Matching a target density within crystals of space group Fmmm

This report follows a search among 15 crystals of space group Fmmm. The target is a density of 6.7 g/cm³ within 0.3 g/cm³, and we calculate each candidate with PBE in the unnamed code. Each candidate comes with a known mean atomic mass, listed below.

```json
[
  {"candidate": "Y", "mean atomic mass (u)": 88.91},
  {"candidate": "Al", "mean atomic mass (u)": 26.98},
  {"candidate": "Te", "mean atomic mass (u)": 127.60},
  {"candidate": "Ta3W2", "mean atomic mass (u)": 182.11},
  {"candidate": "Mg", "mean atomic mass (u)": 24.30},
  {"candidate": "BaCd3Se4", "mean atomic mass (u)": 98.81},
  {"candidate": "K", "mean atomic mass (u)": 39.10},
  {"candidate": "CsSi4Sb2", "mean atomic mass (u)": 69.82},
  {"candidate": "Rb", "mean atomic mass (u)": 85.47},
  {"candidate": "Ga2SnO4", "mean atomic mass (u)": 46.02},
  {"candidate": "GeSn2", "mean atomic mass (u)": 103.35},
  {"candidate": "Si3F2", "mean atomic mass (u)": 24.45},
  {"candidate": "Nb", "mean atomic mass (u)": 92.91},
  {"candidate": "RbAs2", "mean atomic mass (u)": 78.44},
  {"candidate": "SnSe2", "mean atomic mass (u)": 92.22}
]
```

For crystals of space group Fmmm, earlier results show that the density mostly rises with the mean atomic mass, with a higher mean atomic mass giving a higher density. This steers the search.

We start with Y, which gives 4.4 g/cm³. To bring the value up, we take GeSn2, a crystal with a higher mean atomic mass of 103.35 u. The result is 6.8 g/cm³. This is the crystal in question, and the search ends after two runs.